Target formation energy within crystals that contain niobium

Among 10 crystals that contain niobium, one with a formation energy of −3.161 eV/atom is sought. The tolerance is 0.090 eV/atom. Calculations run one by one with MACE 0.3.16 and MACE-MPA-0+D3(BJ).

The volume per atom of every candidate is known from earlier calculations. It is listed below.

```json
[
  {"candidate": "KNaTaNbO6 (R3m)", "volume per atom (Å³)": 12.868},
  {"candidate": "NbBiO4 (P2/c)", "volume per atom (Å³)": 13.317},
  {"candidate": "TaNbV2Se10 (Cm)", "volume per atom (Å³)": 26.826},
  {"candidate": "NaNbO3 (R-3)", "volume per atom (Å³)": 13.008},
  {"candidate": "Nb2PbSb2O9 (I4/mmm)", "volume per atom (Å³)": 13.375},
  {"candidate": "YNbO4 (P2_1)", "volume per atom (Å³)": 12.226},
  {"candidate": "Na2NbNO6 (R32)", "volume per atom (Å³)": 13.648},
  {"candidate": "NaLiNb2Br12 (Pc)", "volume per atom (Å³)": 29.220},
  {"candidate": "NbBiO4 (P-1)", "volume per atom (Å³)": 13.768},
  {"candidate": "NbCu3Se2S2 (Cmm2)", "volume per atom (Å³)": 20.887}
]
```

Earlier results for crystals that contain niobium show a trend. Those with a larger volume per atom mostly have a higher formation energy. This guides the choice of candidate.

The first candidate is NaLiNb2Br12. Its formation energy comes out as −1.316 eV/atom. The value is too high. The search moves to a smaller volume per atom. For NbBiO4 (P-1), with 13.768 Å³, the result is −2.280 eV/atom. The target is lower. Hence KNaTaNbO6 is tried, whose volume per atom is smaller at 12.868 Å³. Its value is −2.741 eV/atom. This is above the target. The next candidate should have a smaller volume per atom. The choice is YNbO4 (12.226 Å³), which gives −3.217 eV/atom. This crystal meets the target of −3.161 eV/atom. The search ends here.